Which of 16 crystals that contain gallium has a Young's modulus of 112 GPa, within 7 GPa, is settled here by calculating the candidates one after another with PBEsol in the unnamed code.

From earlier calculations, the mean nearest-neighbour distance is available for every candidate. These values appear in the table that follows.

| candidate | mean nearest-neighbour distance (Å) |
|---|---|
| HfZn2Ga (P4/mmm) | 2.78 |
| AlGa3InP5 (R3m) | 2.37 |
| V2Ga (I4/mmm) | 2.55 |
| Ga2BP3 (Cmc2_1) | 2.10 |
| Al2GaAg3O6 (C2/m) | 1.97 |
| GaIn2P3 (Imm2) | 2.42 |
| ScGaO3 (R32) | 1.99 |
| GaIn5SbAs5 (P3m1) | 2.61 |
| AlGa5As3PN2 (Pm) | 2.17 |
| Al2GaN3 (Cmc2_1) | 1.90 |
| AlGa2InSb4 (Amm2) | 2.67 |
| Al2Ga4As3P3 (C2) | 2.39 |
| AlGa2Sb2As (P3m1) | 2.55 |
| MgGa2SnN4 (Pm) | 1.96 |
| Al4GaSb5 (R3m) | 2.66 |
| MgZnAl2Ga2O8 (Imm2) | 1.94 |

The choice of the next candidate draws on earlier results for crystals that contain gallium: there, a larger mean nearest-neighbour distance mostly accompanies a lower Young's modulus. For MgGa2SnN4, the first candidate, the Young's modulus comes out as 197 GPa. Too high a result points to a larger mean nearest-neighbour distance, and AlGa3InP5, at 2.37 Å, is calculated next, yielding 115 GPa. Since the result is close enough to the target of 112 GPa, this is the crystal sought, found after two runs.